# The thickness of a film with (010) faces at which TaNbN2 (Imm2) attains a specified mean nearest-neighbour distance

The mean nearest-neighbour distance of TaNbN2 (Imm2) is to be brought to 2.076 Å, within 0.002 Å, by adjusting the thickness of a film with (010) faces. All runs use PBE in CP2K 2026.2. Calculations are available only at the following settings: 4.3, 5.7, 7.2 and 8.6 Å.

A first calculation is made at 7.2 Å, with the result 2.116 Å. This is too high. As a single run does not show which direction to take, a second run is made at 8.6 Å. It gives 2.127 Å.

The previous step having gone the wrong way, the run at 4.3 Å, on the opposite side, follows. It returns 2.077 Å. This meets the target within the tolerance. The search concludes after three runs.